The aim is to find the biaxial strain in the (11-20) plane at which Ti2Pt2SiGe (R3m) has a mean nearest-neighbour distance of 2.514 Å, to within 0.003 Å. Each trial setting is calculated with PBEsol using the unnamed plane-wave code. Runs are available at -1, 0, +1 and +2 % and at no other settings.

Starting at 0 %, we get a result of 2.525 Å. The value obtained so far is too high. Since stretching a crystal usually moves its atoms apart, the next run uses −1 %, which gives 2.508 Å. The target of 2.514 Å is bracketed by the results of the adjacent settings −1 % and 0 %, and neither result lies within the tolerance. This ends the search without a match. The best available is −1 %, with 2.508 Å, while a straight line between the two results gives about −0.6 % as the setting that would reach the target.